### Finding the pressure at which GdN (rock salt) reaches a target mean nearest-neighbour distance

We want the pressure at which GdN (rock salt) has a mean nearest-neighbour distance of 2.4350 Å. A tolerance of 0.0040 Å is allowed. The runs use PBEsol in VASP. The available settings are 0, 4, 8 and 12 GPa. No other values can be run.

The first run is at 0 GPa. It gives 2.4623 Å. The value so far is too high. Since pressure usually brings the atoms closer together, the next setting is 8 GPa. It gives 2.4251 Å. The last two runs define a straight line. It meets the target at roughly 5.9 GPa. At 4 GPa, the nearest setting, we get 2.4428 Å. The search ends without a match. The target of 2.4350 Å falls between the results for 4 GPa and 8 GPa. These are neighbouring settings, but both miss the tolerance. We report 4 GPa, which gives 2.4428 Å. Linear interpolation puts the target near 5.8 GPa.